**Finding the share of La replaced by Lu that gives LaClO (P4/nmm) a chosen density**

Our target is a density of 6.5 g/cm³ for LaClO (P4/nmm), with a tolerance of 0.1 g/cm³. The setting we vary is the share of La replaced by Lu, and each run uses PBE in VASP 6.6.1. The available settings are 0, 25, 50 and 100 %. Calculations at any other setting cannot be requested.

A first run at 50 % yields 6.2 g/cm³. The value is too low. With only one run we cannot tell the direction, so we try 0 % next and get 5.3 g/cm³. Moving that way made things worse, so the next run is at 100 %, on the opposite side. It yields 6.5 g/cm³. With that, the target is reached within the tolerance and the workflow stops.